Adjustment of biaxial strain in the (0001) plane to reach the required in-plane stress of NbCuO3 (R-3c)

The task was to find the biaxial strain in the (0001) plane at which the in-plane stress of NbCuO3 (R-3c) reached -3.0 GPa, within 0.6 GPa. This was determined with SevenNet-l3i5+D3(BJ) calculations in SevenNet. No runs could be made outside the settings -2, -1, +1 and +2 %.

At +2 %, the initial run yielded 5.2 GPa. The last result was too high. The next setting, +1 %, was chosen on the side indicated by the fact that more stretching needs more tensile stress. It gave 2.7 GPa. A straight-line estimate through the last two results gave roughly -1.3 %. Rounded to the nearest available setting, -1 %, this yielded -2.9 GPa. The tolerance was met, and the search ended here.